**Pressure needed for a chosen lattice parameter c in Co3Ni2Pd5 (P3m1)**

The lattice parameter c of Co3Ni2Pd5 (P3m1) should come to 21.28 Å, give or take 0.02 Å. We vary the pressure and compute the lattice parameter c with SevenNet-0 in SevenNet 0.13.0. We can only run the calculations at 0, 2.5, 5 and 7.5 GPa.

We start at 0 GPa. The result is 21.32 Å. Because pressure usually shortens the lattice parameters, a result that is too high calls for a move toward 2.5 GPa. That run gives 21.23 Å. Between 0 GPa and 2.5 GPa there is no further setting to try. Their results enclose the target of 21.28 Å, yet neither meets the tolerance. The best is 0 GPa, at 21.32 Å. A linear estimate puts the target at about 1.1 GPa.